Which of these 12 crystals of space group P-1 has a formation energy of -0.452 eV/atom, within 0.080 eV/atom? I calculated the formation energy one candidate at a time with PBEsol in GPAW.

The table lists the volume per atom of each candidate, known from previous calculations.

| candidate | volume per atom (Å³) |
|---|---|
| MnP4 | 14.248 |
| PdPtSe2S2 | 20.669 |
| VCdBiO6 | 13.283 |
| Zr2HfSnO8 | 12.509 |
| Na4SiO4 | 12.867 |
| FeCuPt2F12 | 12.771 |
| TaVCdO6 | 12.528 |
| TiSnSe4O12 | 14.436 |
| PbBiP12 | 18.331 |
| TaV3B4 | 9.533 |
| RbAuI2Br | 37.027 |
| RhSb2Se8 | 23.289 |

Among crystals of space group P-1, a larger volume per atom has mostly gone with a higher formation energy in earlier results, so the search uses that as a guide.

Starting with PbBiP12, the calculated formation energy is 0.127 eV/atom. The result is above the target, so the next candidate should have a smaller volume per atom. MnP4 has 14.248 Å³ and comes out at -0.475 eV/atom. This crystal fits the target of -0.452 eV/atom. The search ends here.